Screening crystals of three elements by band gap

We screen 14 crystals of three elements for a band gap of 4.696 eV, with a tolerance of 0.200 eV. Each calculation uses HSE06 in VASP and treats a single candidate. Structural relaxation preceded these calculations and used r2SCAN.

The table below lists the known mean atomic mass of each candidate.

| candidate | structure | mean atomic mass (u) |
|---|---|---|
| Ta2PdO6 | P-42_1m | 63 |
| HfSnS4 | P-4m2 | 71 |
| TiGeO4 | I-4m2 | 31 |
| HfPbN2 | P4/nmm | 103 |
| In2SbAs | I-42d | 107 |
| Ga4Sb3As | P3m1 | 90 |
| Si4Ge11Sn | Pm | 64 |
| Cu3AsSe4 | I-42m | 73 |
| Ga3Sb2As | Imm2 | 88 |
| Mg3ZnS4 | P-43m | 33 |
| Pb3Se2S | Immm | 135 |
| MgTiO3 | P4mm | 24 |
| GaBSb2 | P-4m2 | 81 |
| Mg4AsCl5 | P-62m | 35 |

The choice of candidates follows a trend in earlier results for crystals of three elements. There, a higher mean atomic mass mostly comes with a smaller band gap. HfPbN2 is calculated first. The result is 1.311 eV. Since the value is below the target, we try Mg4AsCl5, with a lower mean atomic mass of 35 u. This gives 3.607 eV. The value lies below the target, so we move to a lower mean atomic mass. MgTiO3 has 24 u and gives 4.731 eV. The search is complete after three runs, as this crystal meets the target within the tolerance.